The question addressed was at what biaxial strain in the (11-20) plane the density of Li2TaNbO6 (R-3) would be 6.14 g/cm³, with a tolerance of 0.02 g/cm³. It was answered by a series of PBE calculations in VASP 6.6.1. No settings other than -4.5, -3, -1.5 and 0 % could be used for the runs.

Starting at 0 %, the calculation gave a value of 5.87 g/cm³. The current value was too low, and because stretching a crystal usually lowers its density, the search turned to the side this implied. At −1.5 % the result was 6.00 g/cm³.

Drawing a straight line through the two most recent results gave an estimate of about −3.1 %. At −3 %, the nearest setting available, the value was 6.13 g/cm³. This value satisfied the tolerance set for the target, and the search finished after three runs in total.